Exercise: which of 9 crystals of space group R-3 has a band gap of 3.2 eV, within 0.2 eV? The band gap is calculated one candidate at a time with HSE06 in VASP. Before the calculations, each structure was relaxed using PBEsol. Each candidate's mean atomic mass, known in advance, is given below.

| candidate | mean atomic mass (u) |
|---|---|
| CaMgC2O6 | 18.44 |
| MnNiF6 | 28.45 |
| Ti3VS6 | 38.69 |
| TlAgGe2O6 | 55.35 |
| MgOsO3 | 52.51 |
| Li8GeO6 | 14.94 |
| Li8SnO6 | 18.01 |
| Li8PbO6 | 23.91 |
| La2MnZnO6 | 49.41 |

Among crystals of space group R-3, a higher mean atomic mass mostly goes with a smaller band gap, according to earlier results. The search uses this rule.

For MgOsO3, the first candidate, the calculation gives 0.0 eV.

The result falls short of the target. We therefore choose MnNiF6, whose mean atomic mass is lower (28.45 u), and obtain 3.3 eV.

This is the required crystal. The search took two runs.